# Finding the biaxial strain in the (0001) plane that gives Ca2AsCl (P3m1) a chosen band gap

The aim here is to find the biaxial strain in the (0001) plane at which the band gap of Ca2AsCl (P3m1) reaches 1.910 eV, to within 0.010 eV. This was done with calculations using PBE in FLEUR. The geometries come from an earlier relaxation with PBEsol. Because the available runs cover just -1.5, 0, +1.5 and +3 %, the question can only be answered to the resolution of these settings.

The first run, at 0 %, gives 1.796 eV. This is too low, and one run does not show which way to go, so a second run was made at +3 %. It gives 1.916 eV. Since this is within the tolerance, the search stopped at this point, having taken two runs.